At which biaxial strain in its plane does the band gap of WSe2 (single layer) come to 1.179 eV, to within 0.020 eV? We answer this question with PBEsol calculations in Quantum ESPRESSO 7.5. Only the settings 0, +1, +2 and +4 % may be used for runs. Intermediate values are not accessible.

We begin at 0 %, which yields 1.669 eV. The first run was made at the extreme setting, and the value obtained is too high. Only settings on one side remain, so +2 % is taken next. It gives 1.447 eV. Drawing a straight line through the two most recent points, we expect the target at roughly +4.4 %. The closest setting we can use is +4 %. It gives 1.192 eV. The result is within the tolerance, so the target of 1.179 eV is met and no further runs are needed.